### Bi5Sb3 (R3m): setting the lattice parameter c by varying the pressure

The question is at which pressure the lattice parameter c of Bi5Sb3 (R3m) reaches 11.231 Å, within 0.030 Å. This is answered by calculations with PBE+rVV10L in VASP. Apart from 0, 1.5, 3 and 4.5 GPa, no settings are accessible to the runs.

At 0 GPa, a value of 11.691 Å is obtained. The value so far is too high. Since pressure usually shortens the lattice parameters, the next run uses 1.5 GPa, which gives 11.440 Å. From a straight line through the two most recent results, the target should be met near 2.7 GPa. The run was made at 3 GPa, the nearest possible setting, giving 11.251 Å. With this, the tolerance is satisfied and the search was stopped.